The question is which biaxial strain in the (110) plane gives CaC2 (I4/mmm) a minimum direct gap of 3.75 eV, to within 0.02 eV. I answered it with GLLB-SC calculations in GPAW 26.7.0. The structures were relaxed with PBEsol beforehand. Runs are only available at -3.6, -2.4, -1.2 and 0 %.

A first run at 0 % gives 3.90 eV. The value from the first run, at the edge of the available settings, is too high. That leaves one direction only, and -1.2 % gives 3.81 eV. Drawing a straight line through the last two results gives about -2.0 %. At -2.4 %, the closest setting, the result is 3.70 eV. No setting reaches 3.75 eV within the tolerance. -2.4 % and -1.2 % are neighbours and bracket it, but both miss. The closest is -2.4 % with 3.70 eV, and a straight line between the two results crosses 3.75 eV at about -1.9 %.